### Screening of films that contain tellurium for ionisation energy

Calculations with r2SCAN in GPAW, made for one candidate at a time, are used to identify which of 14 films that contain tellurium has an ionisation energy of 4.7 eV, within 0.1 eV.

Known from earlier calculations, the mean nearest-neighbour distance of the candidates is as follows.

```
candidate          crystal structure    film  mean nearest-neighbour distance (Å)
MgTe(10-10)                 wurtzite  11.9 Å                               2.7424
Cd2TeSe(100)                  Pmn2_1   4.4 Å                               2.6257
SrCaTe2(110)                  P4/mmm  19.4 Å                               3.2343
Sc2GeTe4(100)                  I-4m2   5.9 Å                               2.7711
Zn2TeSe(11-20)                  P3m1   4.2 Å                               2.4186
CdTe(11-20)                 wurtzite  11.5 Å                               2.7898
Tl2CdGeTe4(100)                I-42m   4.2 Å                               2.8750
MgCdHgTe3(010)                  Imm2   4.6 Å                               2.7499
ZnCdTe2(11-20)                  P3m1   8.8 Å                               2.6477
Cd2HgTeS2(11-20)                P3m1   6.4 Å                               2.5493
ZnCd2TeSe2(11-20)               P3m1   8.8 Å                               2.5385
ScCuTe2(11-20)                  P3m1   6.4 Å                               2.6332
MgPbTeSe(11-20)                  R3m   6.4 Å                               2.7342
GeSnTe2(010)                      Cm   8.6 Å                               2.8199
```

Guided by earlier results for films that contain tellurium, in which a larger mean nearest-neighbour distance mostly came with a lower ionisation energy, the search picks its candidates accordingly. The search starts with GeSnTe2(010), whose ionisation energy is found to be 4.9 eV. The value is above the target. Moving to a larger mean nearest-neighbour distance, the search turns to Tl2CdGeTe4(100) (2.8750 Å), which gives 5.3 eV. For Tl2CdGeTe4(100), the result departs from the target instead of approaching it, so the mean nearest-neighbour distance alone does not decide the outcome. The search goes on. Since the result exceeds the target, the next candidate is SrCaTe2(110), with a larger mean nearest-neighbour distance of 3.2343 Å. Its result is 4.7 eV. This crystal is therefore the one sought, and the search ends.